# Screening crystals that contain fluorine for a target density

We look among 13 crystals that contain fluorine for one with a density of 4.11 g/cm³, within 0.20 g/cm³. The density is calculated for one candidate at a time, with PET-OMAD-S in UPET. The mean atomic mass is known for every candidate. It is listed below.

<table>
<tr><th>candidate</th><th>structure</th><th>mean atomic mass (u)</th></tr>
<tr><td>LuF3</td><td>ReO3 type</td><td>58.0</td></tr>
<tr><td>ZrSF2</td><td>P4/mmm</td><td>40.3</td></tr>
<tr><td>PbIF</td><td>P4/nmm</td><td>117.7</td></tr>
<tr><td>KCdF3</td><td>cubic perovskite</td><td>41.7</td></tr>
<tr><td>SrCa3F8</td><td>Pm-3m</td><td>30.0</td></tr>
<tr><td>TiSF2</td><td>P4/mmm</td><td>29.5</td></tr>
<tr><td>K2MgZnF6</td><td>Fm-3m</td><td>28.2</td></tr>
<tr><td>PbF2</td><td>Pnma</td><td>81.7</td></tr>
<tr><td>RbZnF3</td><td>cubic perovskite</td><td>41.6</td></tr>
<tr><td>HgF2</td><td>fluorite</td><td>79.5</td></tr>
<tr><td>ZrWO4F2</td><td>Pmmm</td><td>47.1</td></tr>
<tr><td>NaPF6</td><td>Fm-3m</td><td>21.0</td></tr>
<tr><td>BaF2</td><td>fluorite</td><td>58.4</td></tr>
</table>

This trend holds for crystals that contain fluorine in earlier results: a higher mean atomic mass mostly means a higher density. It guides the next choice.

First, K2MgZnF6: the density is 3.59 g/cm³. Below the target, the search moves to a higher mean atomic mass and takes SrCa3F8 (30.0 u). This gives 3.58 g/cm³. Against expectation, SrCa3F8 moved the result away from the target. Mean atomic mass is only part of the picture. The search continues. Since the value is too low, we try ZrSF2. Its mean atomic mass of 40.3 u is higher. The result is 3.19 g/cm³. The result for ZrSF2 moved away from the target, against the rule of thumb. So mean atomic mass is not all that counts. The search goes on. Since the value is too low, we try ZrWO4F2. Its mean atomic mass of 47.1 u is higher. The result is 4.96 g/cm³. Linear estimate: a mean atomic mass of about 43.8 u. Nearest remaining candidate: KCdF3, at 41.7 u. Result: 4.09 g/cm³. This crystal is the one sought, and the search stops.